At which thickness of a film with (110) faces does the work function of Au (bcc) come to 5.37 eV, within 0.01 eV? This was determined from r2SCAN calculations performed in GPAW 26.7.0. The structures were not relaxed in this step but had already been optimised with PBEsol. Runs are available at 4.6, 6.9, 9.2 and 11.5 Å and at no other settings.

At 6.9 Å, the initial run gave a value of 5.19 eV. With the value too low and only one run available, the direction was uncertain, so a second calculation was carried out at 4.6 Å. It gave 5.37 eV. With this value inside the tolerance, the search was concluded.